Target: a lattice parameter a of 4.944 Å for BeS (zinc blende), within 0.003 Å. Variable: share of S replaced by Br. Method: PET-OMat-S in UPET. The settings at which a run can be performed are 0, 3.7, 6.25 and 12.5 %, and no intermediate values are available.

Run 1 is made at 0 %. Result: 4.877 Å. Because the starting setting lies at the edge of the range and its result is too low, the remaining settings all lie on one side. Of these, 3.7 % is run next and yields 4.889 Å. The previous step went the right way but fell short. At 12.5 %, further along, the result is 4.942 Å. The target is met at 12.5 %, with 4.942 Å, after three runs.